# Matching a prescribed ionisation energy within a set of films with (11-20) faces

The question here is which of 11 films with (11-20) faces has an ionisation energy of 4.37 eV, within 0.03 eV. The ionisation energy is calculated for one candidate at a time with PBEsol in VASP.

Listed in the following table is the band gap of each candidate, as obtained in earlier calculations.

| candidate | crystal structure | film | band gap (eV) |
|---|---|---|---|
| AuAsTe2(11-20) | P3m1 | 4.7 Å | 0.234 |
| GeSn2C(11-20) | R3m | 5.9 Å | 0.170 |
| Ga3Sb2As(11-20) | P3m1 | 8.5 Å | 0.643 |
| AlGa2As3(11-20) | P3m1 | 8.0 Å | 0.961 |
| Zn3SeS2(11-20) | P3m1 | 5.8 Å | 2.172 |
| B3PN2(11-20) | P3m1 | 6.9 Å | 0.183 |
| In5SbAs3P(11-20) | R3m | 8.7 Å | 0.865 |
| GaIn2P3(11-20) | P3m1 | 4.1 Å | 1.755 |
| AlGaInN3(11-20) | P3m1 | 9.8 Å | 1.033 |
| Tl3IBr2(11-20) | P-6m2 | 4.5 Å | 2.603 |
| Si4C(11-20) | R3m | 3.5 Å | 0.538 |

Among films with (11-20) faces, a larger band gap has mostly gone with a higher ionisation energy in earlier results, and the choice of candidates follows this.

1. First, B3PN2(11-20) is calculated, giving an ionisation energy of 4.88 eV.
2. With the value too high, GeSn2C(11-20) follows, having a smaller band gap of 0.170 eV. It gives 4.38 eV.

Here the tolerance is met, and this crystal is the one that was looked for.